The biaxial strain in the (010) plane is sought at which Ti3MoSi4 (Pmmm) has a mean nearest-neighbour distance of 2.55 Å, with a tolerance of 0.01 Å. Calculations with PET-OMat-S in UPET 0.3.1 decide the question. Runs can be performed at -2.25, -1.5, -0.75 and 0 %, and at no other setting.

A first calculation at 0 % returns 2.57 Å. The current result is too high, and stretching a crystal usually moves its atoms apart. The search therefore moves to -0.75 %. Result: 2.55 Å. The result lies within the tolerance, so the search ends here.